Target maximum zone-centre phonon frequency without LO shift among crystals that contain oxygen

We screen 9 crystals that contain oxygen for a maximum zone-centre phonon frequency without LO shift of 1427.71 cm⁻¹, within 70.00 cm⁻¹, calculating one candidate after another with r2SCAN+D3(BJ) in the unnamed code. The table lists the known mean atomic mass of every candidate.

| candidate | structure | mean atomic mass (u) |
|---|---|---|
| H2C11OF4 | P-1 | 12.56 |
| CaMgC2O6 | R-3 | 18.44 |
| GeO2 | rutile | 34.88 |
| SnO | P4/nmm | 67.35 |
| Ca2SiO4 | I4/mmm | 24.61 |
| CaCdC2O6 | R-3 | 27.25 |
| FeC5O5 | C2/c | 17.81 |
| La2O3 | P-3m1 | 65.16 |
| Sr2SiO4 | I4/mmm | 38.19 |

Among crystals that contain oxygen, a higher mean atomic mass has mostly gone with a lower maximum zone-centre phonon frequency without LO shift in earlier results. The search uses this as a guide.

The search begins with FeC5O5, at 2160.26 cm⁻¹.

This is too high, so a crystal with a higher mean atomic mass is next: Sr2SiO4, at 38.19 u. It gives 631.87 cm⁻¹.

A straight line through the last two results puts the target at a mean atomic mass of about 27.58 u. Of those left, CaCdC2O6 comes nearest (27.25 u) and gives 1428.28 cm⁻¹.

This is within tolerance of the target, 1427.71 cm⁻¹, so this crystal is the one sought. The search took three runs.